The target is an electronic permittivity of 4.69 for ScZnInO4 (R3m), with a tolerance of 0.01. Runs with PBEsol in VASP are made at different values of the biaxial strain in the (0001) plane until it is met. Calculations are available only at 0, +1, +2 and +3 %.

The first setting tried is 0 %. It gives 4.65. The opening run, at an outermost setting, returned a value below the target. All remaining candidates lie on one side of it. The search continues with +2 %, which gives 4.74.

A linear estimate from the last two results points to about +0.9 %. The closest setting that can be used is +1 %. It yields 4.69. This meets the target of 4.69 within the tolerance. Three runs were needed in total.